Screening crystals of space group P3m1 by formation energy

Our aim is a crystal with a formation energy of -0.331 eV/atom, within 0.060 eV/atom, among 13 crystals of space group P3m1. We calculate candidates one after the other with PBEsol in VASP.

We already know the mean atomic mass of all candidates, as the following table shows.

```
candidate  mean atomic mass (u)
Zn2AsBr                      71
Hg2SbI                      162
Ga5InAs6                     76
Co3NiSiPb                    78
CaMgZnO3                     30
MgZn3Se4                     67
Ag5Au4Sn3                   140
LaFe3O6                      40
Cd2HgTe3                    135
Sr2PH                        52
YAl2Ga3N6                    36
MgZnCd2O4                    47
AlGa3P4                      45
```

Among crystals of space group P3m1, a higher mean atomic mass mostly goes with a higher formation energy, according to earlier results. The search uses this to pick candidates.

The search begins with Ga5InAs6. Its formation energy is -0.268 eV/atom.

The last value lies above the target, so the next candidate needs a lower mean atomic mass. We choose Zn2AsBr (71 u), which gives -0.340 eV/atom.

This crystal is the one the search looks for, so it ends here.